### Matching a wanted Debye temperature across crystals of space group Pmma

Using MACE 0.3.16 with MACE-MPA-0, the workflow calculates the Debye temperature of 13 crystals of space group Pmma one by one until it finds a value of 667 K, within 20 K. The mean atomic mass of every candidate is already known and is listed in the table below.

```
candidate   mean atomic mass (u)
Mn2Fe3Co3                   56.8
VWB4                        46.3
CaPbO2                      69.8
SrCaGe2O6                   36.9
In3Ru2Pb                   125.6
Al4CdCo                     46.5
MnFe3                       55.6
ZnCdSnO4                    51.5
HfTiGe2                     92.9
NbMoN2                      54.2
Fe2NiCuPt4                 126.8
Y2MnCo2Ni                   68.2
ZrPtGe2                    107.9
```

Earlier results for crystals of space group Pmma indicate that a higher mean atomic mass mostly goes with a lower Debye temperature, and the workflow uses this to choose among the candidates.

The first candidate is ZrPtGe2, whose Debye temperature comes out as 278 K. This is too low, so the next candidate should have a lower mean atomic mass. The choice is SrCaGe2O6, whose mean atomic mass is 36.9 u, and it gives 678 K. The result matches the target of 667 K within the tolerance, so the search stops with this crystal.